Matching a wanted band gap for WMoSe2S2 (Pm) by adjusting the biaxial strain in the (001) plane

Question: at which biaxial strain in the (001) plane does the band gap of WMoSe2S2 (Pm) reach 0.52 eV, within 0.02 eV? We answer it with calculations using rev-vdW-DF2 in VASP. The available settings are 0, +1, +2 and +3 %. There are no runs at any other setting.

Starting point: +1 %, which gives 0.69 eV. That is too high, and one run does not tell us which way to go. So a second run at 0 %: it gives 0.80 eV. Draw a straight line through the last two points: it hits the target near +2.5 %. We take +3 %, the closest setting, and get 0.38 eV. A linear estimate from the last two runs gives about +2.0 %. The closest available setting is +2 %, and it gives 0.53 eV. Inside the tolerance. The search finishes after four runs.

All runs so far, in the sequence in which they were made, are collected below.

<table>
<tr><th>strain (%)</th><th>band gap (eV)</th></tr>
<tr><td>1</td><td>0.69</td></tr>
<tr><td>0</td><td>0.80</td></tr>
<tr><td>3</td><td>0.38</td></tr>
<tr><td>2</td><td>0.53</td></tr>
</table>